## Finding the strain along [0001] under uniaxial stress that gives TiAl2Mo3C2 (P3m1) a chosen mean nearest-neighbour distance

This example asks at which strain along [0001] under uniaxial stress the mean nearest-neighbour distance of TiAl2Mo3C2 (P3m1) equals 2.264 Å, to within 0.001 Å. We answer it by calculations in MACE with MACE-MPA-0. Calculations are available only at the following settings: -1, 0, +1 and +2 %.

The first run, at +2 %, gives 2.280 Å. The value so far is too high. Since stretching a crystal usually moves its atoms apart, the next setting should lie on the side this indicates, so we try 0 %. It gives 2.269 Å. If we draw a straight line through the last two results, it meets the target near -0.9 %. We run at -1 %, the closest setting available, and obtain 2.264 Å. That is close enough to 2.264 Å, and the search stops after three runs.

The table below lists all of these runs in the order in which they were made.

```
strain (%)  mean nearest-neighbour distance (Å)
2                                         2.280
0                                         2.269
-1                                        2.264
```